**Screening films with (110) faces that contain mercury by work function**

This search asks which of 10 films with (110) faces that contain mercury has a work function of 3.5 eV to within 0.1 eV. Candidates are calculated one by one with PBE, using VASP. The table below lists the mean nearest-neighbour distance of each candidate, taken from earlier calculations.

```
candidate        crystal structure                    film  mean nearest-neighbour distance (Å)
ZnNi4HgSi2(110)                  –  8 Å, Zn at the surface                                 2.41
MgNi4HgSi2(110)                  –  8 Å, Mg at the surface                                 2.41
MgHg2(110)                  I4/mmm                  13.8 Å                                 2.98
Ni2HgSi(110)                P4/mmm                   4.0 Å                                 2.47
InNi4HgSi2(110)                  –  8 Å, In at the surface                                 2.44
LaMgHg2(110)               Heusler                   7.9 Å                                 3.15
LaHg(110)                CsCl type                   8.3 Å                                 3.32
ZnNi2Hg(110)                     –  8 Å, Hg at the surface                                 2.51
KHg2(110)                     Imma                   6.7 Å                                 3.31
ZnHgO2(110)                   Cmmm                  12.2 Å                                 2.03
```

For films with (110) faces that contain mercury, earlier results suggest that as the mean nearest-neighbour distance rises, the work function tends to fall. That helps in choosing which candidate to try.

We start with LaHg(110), which gives 3.2 eV.

That falls short. A crystal with a smaller mean nearest-neighbour distance is next, namely KHg2(110) at 3.31 Å, giving 2.8 eV.

The result for KHg2(110) moved away from the target, against the rule of thumb. So the mean nearest-neighbour distance is not all that counts. We continue the search. We need a higher value, so we choose MgHg2(110) with its smaller mean nearest-neighbour distance of 2.98 Å. It gives 4.0 eV.

A linear estimate from the last two results places the target near a mean nearest-neighbour distance of 3.12 Å. The closest remaining candidate is LaMgHg2(110), with 3.15 Å. It gives 3.5 eV.

This crystal is the one we were looking for.